# Search among crystals of space group P2/m for a target net spin moment per atom

The aim is to find, among 8 crystals of space group P2/m, one with a net spin moment per atom of 2.1 μB, within 0.1 μB. Candidates are calculated one at a time with PBEsol in VASP 6.6.1. All calculations start from structures relaxed with PBE. Values of the density of states near the Fermi level from earlier calculations are collected below for all candidates.

\begin{tabular}{lr}
\hline
candidate & DOS within 0.2 eV of the Fermi level (states/eV per atom) \\
\hline
MnFe2Ni3 & 0.78 \\
MnFe2Pt3 & 0.67 \\
NaCrWS4 & 0.29 \\
Fe2NiPt & 0.90 \\
MnCo3 & 1.22 \\
NaNbCrS4 & 0.26 \\
MnFe3 & 1.08 \\
MnFe2Pd3 & 0.64 \\
\hline
\end{tabular}

Earlier results for crystals of space group P2/m show that those with a higher density of states near the Fermi level mostly have a larger net spin moment per atom, and this guides the choice.

1. NaCrWS4 is the first candidate. Its net spin moment per atom is 0.2 μB.
2. MnCo3 follows, as its density of states near the Fermi level of 1.22 states/eV per atom is higher and the last result was too low. The result is 2.1 μB.

This is within the tolerance of the target, so this crystal is the one sought.